We screen 11 crystals of space group P1 that contain oxygen for a density of 3.007 g/cm³, allowing 0.100 g/cm³, with sequential r2SCAN calculations in the unnamed plane-wave code. The following table gives the known mean atomic mass of each candidate.

```
candidate,mean atomic mass (u)
Ta5NbO15,59
Si3CO8,19
SiO2,20
TiSiGeSnO8,33
TiVP4O14,22
MgZnSn6O8,58
GaInSiGeO7,36
TaV3O10,35
ScGa11Ge6O30,36
Li2CuWMoO8,37
KNaLi6Pb2O8,36
```

In earlier results for crystals of space group P1 that contain oxygen, crystals with a higher mean atomic mass mostly show a higher density. The search relies on this trend.

1. For MgZnSn6O8, the first candidate, the calculation gives 5.463 g/cm³.
2. Since the result is too high, the next candidate has a lower mean atomic mass. Li2CuWMoO8 (37 u) gives 5.819 g/cm³.
3. With Li2CuWMoO8, the value moves the wrong way, which shows that factors besides the mean atomic mass matter. We proceed with further candidates. A lower mean atomic mass should lower the result, so we calculate Si3CO8, with 19 u, and find 2.221 g/cm³.
4. A linear estimate from the last two results places the target near a mean atomic mass of 23 u. The nearest remaining candidate, TiVP4O14 with 22 u, yields 2.892 g/cm³.
5. The value falls short of the target. We therefore choose TiSiGeSnO8, whose mean atomic mass is higher at 33 u, and obtain 2.990 g/cm³.

This crystal is therefore the one we look for, and the search ends.